# Adjustment of the strain along [100] under uniaxial stress to reach a chosen band gap for Cu3AgO2 (Cmce)

At what strain along [100] under uniaxial stress does the band gap of Cu3AgO2 (Cmce) reach 2.60 eV, to within 0.01 eV? This is answered with a series of PBEsol0 calculations in VASP. Before these calculations, all structures had been relaxed with PBEsol. Only the settings -2, -1, 0, +1 and +2 % are available for runs in this workflow.

Starting at 0 % gives a value of 2.55 eV. This is too low, and one run does not show which way to go, so a second run is made at +1 %. It gives 2.57 eV.

The last two runs, joined by a straight line, point to about +2.5 %. Running at the nearest available setting, +2 %, gives 2.60 eV. That is within the tolerance of the target value, and no further runs are needed.